**Picking out one of the point defects in crystals that contain germanium by its gap between filled and empty levels**

We search 12 point defects in crystals that contain germanium for a gap between filled and empty levels of 0.963 eV, within 0.100 eV, calculating one candidate at a time with HISS in the unnamed plane-wave code.

Previous calculations supply the distance to the site's neighbours for all candidates, which the table shows.

```
candidate    crystal structure                      defect  mean distance to neighbours (Å)
ZnGeSb2                  I-42d  Cd-doped, cell of 32 atoms                            2.751
Cu2HgGeS4               Pmn2_1  Cd-doped, cell of 32 atoms                            2.537
ZnGeAs2                  I-42d  Sn-doped, cell of 32 atoms                            2.566
MgGeO3                     R-3                     16.7% S                            2.505
CdAg2GeTe4               I-42m  Sn-doped, cell of 32 atoms                            2.745
CaTiGeO5                  C2/c   P-doped, cell of 32 atoms                            2.154
CaGe2O5                    P-1                      10% Se                            2.371
Ag2HgGeTe3S                 Cm  Se-doped, cell of 32 atoms                            2.540
SiGe9                      I-4  Sn-doped, cell of 40 atoms                            2.574
ZnGeO3                    Pnma   P-doped, cell of 40 atoms                            2.273
GeO2                    P3_121                    4.17% Se                            2.257
La2MgGeO6                  R-3  Bi-doped, cell of 70 atoms                            2.125
```

The choice follows a trend seen in earlier results for point defects in crystals that contain germanium. Those with a larger distance to the site's neighbours mostly have a smaller gap between filled and empty levels.

The first candidate is GeO2 with 4.17% Se. It gives 4.390 eV. Since the value lies above the target, we move to a larger distance to the site's neighbours and take Cd-doped ZnGeSb2, at 2.751 Å. It yields 0.839 eV. Joining the last two results with a straight line, we expect the target near a distance to the site's neighbours of 2.734 Å. The nearest candidate left is Sn-doped CdAg2GeTe4, with 2.745 Å. It yields 0.922 eV. This is the crystal we are looking for, so the search stops here.